The pressure at which the minimum direct gap of Ga4GeO8 (C2/m) reaches 3.931 eV within 0.040 eV is sought. It is determined by HSE06@PBE calculations with GPAW 26.7.0. All structures had been relaxed with PBE before the values were calculated. Only 0, 3, 6 and 12 GPa are supported as settings for new runs.

The first run, at 12 GPa, gives 4.508 eV. The opening run at the outermost setting gave too high a value. The search was accordingly continued on the only side left, with 6 GPa, for which 4.101 eV was obtained.

The linear estimate based on the last two runs is 3.5 GPa. Taking the nearest available setting, 3 GPa, yields 3.909 eV. This result lies within the tolerance of the target value, so no further runs were made.